We search 10 crystals of space group Pm-3m that contain oxygen for a crystal whose shear modulus is 51.06 GPa to within 3.00 GPa. Each candidate is calculated separately with PBEsol, using the unnamed plane-wave code. For each candidate, the mean nearest-neighbour distance is available from earlier calculations:

\begin{tabular}{lr}
\hline
candidate & mean nearest-neighbour distance (Å) \\
\hline
Ca3NbO4 & 2.31 \\
Sc3GaO & 2.33 \\
Ba3ZnO & 2.91 \\
Zn3CdO4 & 2.20 \\
Ce3ZrO8 & 2.26 \\
Cd4SO3 & 2.45 \\
Ca3TaO4 & 2.31 \\
NbO & 2.10 \\
WO & 2.05 \\
Ca3VO4 & 2.31 \\
\hline
\end{tabular}

The choice is guided by earlier results for crystals of space group Pm-3m that contain oxygen, in which a larger mean nearest-neighbour distance mostly goes with a lower shear modulus.

1. First, Ca3TaO4 is calculated, with a result of 89.88 GPa.
2. Because the last result is too high, the next choice is Cd4SO3, a crystal with a larger mean nearest-neighbour distance (2.45 Å). It gives 45.98 GPa.
3. From a straight line through the two most recent results, the target corresponds to a mean nearest-neighbour distance of about 2.43 Å. The closest remaining crystal is Sc3GaO (2.33 Å), with a result of 75.02 GPa.

The outcome of this search is negative. Based on the results in hand and on the rule that steered the choice of candidates, we expected the right crystal to have a mean nearest-neighbour distance somewhere between 2.33 Å and 2.45 Å. The remaining candidates all lie outside that range, so no further run was set up. Of the crystals computed, Cd4SO3 gave the nearest value, 45.98 GPa.